**Pressure as a control on the minimum direct gap of GaAlN2 (R-3m)**

For GaAlN2 (R-3m), we search for the pressure that yields a minimum direct gap of 4.33 eV within 0.02 eV, running G0W0@PBE calculations in VASP. A prior relaxation with PBEsol supplies the crystal structures for these calculations. Runs are available at 0, 3, 6 and 12 GPa and at no other settings.

The first run, at 0 GPa, gives 4.19 eV. The initial run, at the extreme setting, undershoots. Since nothing lies further out, the search continues inward with 6 GPa, which returns 4.44 eV.

The linear estimate from the last two runs points to about 3.4 GPa. We run the nearest available setting, 3 GPa, and obtain 4.32 eV. The value now falls within the tolerance, which ends the search after three runs.

The following table collects each run in turn, from first to last.

| pressure (GPa) | minimum direct gap (eV) |
|---|---|
| 0 | 4.19 |
| 6 | 4.44 |
| 3 | 4.32 |